Among 13 crystals of space group P-6m2, the search is for a crystal with an effective hole mass of 1.17 mₑ, allowing 0.04 mₑ. Each candidate's effective hole mass is computed in turn with PBEsol in Quantum ESPRESSO 7.5. The table below lists the candidates together with their minimum direct gap, as obtained in earlier calculations.

```
candidate,minimum direct gap (eV)
Y4ScInN6,0.9
Ca2SbBr,1.3
KSr2AsBr2,0.6
LiInO2,1.0
ScAlN2,1.8
Y2GaInO6,2.6
Ca3Te2Se,2.4
MgZnO2,2.0
CsZnSb,0.6
CsZnP,0.9
Ba3Te2Se,2.0
Ca3SeS2,2.5
Sc2GaInO6,2.6
```

The choice of candidates is guided by a trend seen in earlier results for crystals of space group P-6m2, in which a larger minimum direct gap is mostly accompanied by a larger effective hole mass. Beginning with Ba3Te2Se, the effective hole mass is found to be 0.42 mₑ. Too low, then. Moving to a larger minimum direct gap leads to Y2GaInO6 (2.6 eV), for which the calculation returns 1.15 mₑ. This crystal is therefore the one sought, and the search ends here.